The question here is at which strain along [0001] under uniaxial stress the transverse strain of MgSnAs2 (R3m) reaches −0.6 %, within 0.1 %. Calculations with MACE-MPA-0 in MACE answer it. One thing to be aware of is that the setting cannot be varied freely. Runs are possible at -3, -1.5, +1.5 and +3 % and at no other values.

I started at +1.5 %, which gives −0.3 %. The current result is too high, and a crystal that is stretched in one direction usually shrinks across it. Putting those two together, the next setting to try was +3 %. It gave −0.6 %. This result is within the tolerance, which ends the search.